Calculations at the PBEsol level in GPAW are used here to find at which strain along [111] under uniaxial stress the uniaxial stress of InP (zinc blende) equals -2.195 GPa, within 0.200 GPa. Runs are possible only at the following settings: -2, -1, +1 and +2 %.

Starting at -1 %, the calculation gives -1.080 GPa.

The value so far is too high. Because more stretching needs more tensile stress, the next run uses -2 %, which gives -2.155 GPa. Being within the tolerance, this result concludes the search.